### Screening crystals of space group P-6 by density of states near the Fermi level

Among 10 crystals of space group P-6, we look for one with a density of states near the Fermi level of 0.228 states/eV per atom, to within 0.020 states/eV per atom. Each candidate is calculated in turn with r2SCAN, using the unnamed plane-wave code. The following table lists the mean nearest-neighbour distance for each candidate, taken from earlier calculations.

| candidate | mean nearest-neighbour distance (Å) |
|---|---|
| TiTaVN3 | 2.0086 |
| Ti3Co3SiGe2 | 2.4044 |
| Ta2WN3 | 2.0690 |
| HfTaVN3 | 2.0999 |
| ZrTaVN3 | 2.1111 |
| Ni6Si2Ge | 2.3204 |
| CaCdGeSe3 | 2.6812 |
| TaNbVN3 | 2.0577 |
| Ta3Co3SiGe2 | 2.4277 |
| TaReMoP3 | 2.4554 |

Earlier results for crystals of space group P-6 show that those with a larger mean nearest-neighbour distance mostly have a higher density of states near the Fermi level, and this guides the choice.

The search begins with CaCdGeSe3, whose density of states near the Fermi level turns out to be 0.363 states/eV per atom.

We are above the target, so we move to a smaller mean nearest-neighbour distance and take TaReMoP3 (2.4554 Å). The result is 0.333 states/eV per atom.

That is too high, so we turn to a crystal with a smaller mean nearest-neighbour distance: Ni6Si2Ge, whose mean nearest-neighbour distance is 2.3204 Å. It gives 0.289 states/eV per atom.

From a linear estimate based on the last two results, the target lies at a mean nearest-neighbour distance of about 2.1332 Å. The nearest remaining candidate, ZrTaVN3 with 2.1111 Å, gives 0.355 states/eV per atom.

The result for ZrTaVN3 went against the rule of thumb, away from the target. This shows the mean nearest-neighbour distance is not the whole story, and the search continues. Since the value is too high, we pick a candidate with a smaller mean nearest-neighbour distance. That is TiTaVN3, at 2.0086 Å, which yields 0.241 states/eV per atom.

TiTaVN3 meets the target with 0.241 states/eV per atom, after five runs.